Selecting a crystal from films that contain zinc by its ionisation energy

This search looks among 10 films that contain zinc for one whose ionisation energy equals 6.11 eV, within 0.04 eV. Candidates are calculated one after the other with PBE in VASP 6.6.1. Before the search begins, the band gap of each candidate is taken from earlier calculations and listed in the table that follows.

```
candidate          crystal structure                     film  band gap (eV)
ZnGeO3(11-20)                    R-3                    5.0 Å            1.9
Mg2ZnCdS4(11-20)                P3m1                    6.0 Å            2.6
SrZn2Sb2(11-20)                P-3m1                    9.1 Å            0.7
ZnCdTeSe(11-20)                  R3m                    8.8 Å            1.4
Zn4SeS3(10-10)                     –  13 Å, Se at the surface            1.7
Zn5TeSe2S2(11-20)                R3m                    8.1 Å            1.8
Ca2Zn2SeS3(11-20)               P3m1                    6.3 Å            2.4
ZnCdSe2(11-20)                   R3m                   16.8 Å            1.2
ZnBe3TeSe2S(010)                  Cm                   11.4 Å            1.7
ZnS(110)                 zinc blende                    3.8 Å            2.8
```

The choice of candidates is guided by earlier results for films that contain zinc: there, a larger band gap mostly comes with a higher ionisation energy.

1. The first candidate is Ca2Zn2SeS3(11-20), with a calculated ionisation energy of 5.21 eV.
2. Because the value is too low, the search turns to ZnS(110), which has a larger band gap (2.8 eV). The calculation gives 6.13 eV.

This crystal is the one that was looked for, so the search ends here.